Objective: find the biaxial strain in the (0001) plane at which the density of Al2PN (P3m1) reaches 2.672 g/cm³, within 0.006 g/cm³. Method: PBEsol calculations in SIESTA. Only the settings -0.75, 0, +0.75 and +1.5 % can be run.

A first calculation at +1.5 % returns 2.659 g/cm³.

Stretching a crystal usually lowers its density. With the value too low, this points to +0.75 % as the next setting. Result: 2.689 g/cm³.

The results for the adjacent settings +0.75 % and +1.5 % enclose 2.672 g/cm³, yet each lies outside the tolerance. The closest result belongs to +1.5 % and amounts to 2.659 g/cm³. Joining the two results by a straight line gives an estimate of about +1.17 % for the target.